Using UPET with PET-OMAD-S, I looked for the pressure at which the lattice parameter b of RhRu (C2) came to 4.5778 Å, allowing a deviation of 0.0040 Å. Only the settings 0, 4, 8, 12 and 16 GPa were available for runs, so I could not check anything in between.

At 0 GPa, the first result was 4.6543 Å. With the result too high, I used the fact that pressure usually shortens the lattice parameters to pick the side of the next step. 4 GPa gave 4.6334 Å. A linear estimate from the previous two points gave about 14.6 GPa. I ran the nearest available setting, 16 GPa, which gave 4.5759 Å. That matched the target of 4.5778 Å within the tolerance, so I stopped.